### NaYSe2 (R-3m): finding the biaxial strain in the (0001) plane that gives the wanted density

Here we look for a biaxial strain in the (0001) plane that brings the density of NaYSe2 (R-3m) to 4.41 g/cm³. The tolerance is 0.01 g/cm³. The runs use PBE in CP2K 2026.2. The calculations can be done at -2.4, -1.6, -0.8 and 0 %. No other settings are available.

The first try is at 0 %, and it gives 4.27 g/cm³. With the value too low, we look to what we know: stretching a crystal usually lowers its density. This points to -0.8 %, which gives 4.32 g/cm³. A straight line through the last two points meets the target at roughly -2.24 %. So we try -2.4 % next. The result is 4.41 g/cm³. That falls within the tolerance. We are done after three runs.